## Finding the share of As replaced by P that gives InAs (zinc blende) a target shear modulus

The question addressed here is what share of As replaced by P gives InAs (zinc blende) a shear modulus of 19.7 GPa, to within 0.7 GPa. Each step is a calculation with GFN1-xTB, carried out in tblite. The available settings are limited to 0, 25, 50, 75 and 100 %.

The search begins at 25 %, which yields 15.0 GPa. Being too low, the first result leaves the direction open. A second run at 0 % returns 12.9 GPa. A straight line through the last two runs reaches the target at about 81 %. The nearest available setting is 75 %, which gives 21.8 GPa. On a straight-line estimate the target falls at about 57 %, so the next run is at the nearest setting, 50 %. It gives 18.4 GPa. The search ends without a match. The target of 19.7 GPa lies between the results for 50 % and 75 %, which are neighbours among the available settings, yet both are outside the tolerance. 50 % comes closest with 18.4 GPa. Interpolating linearly gives roughly 60 %.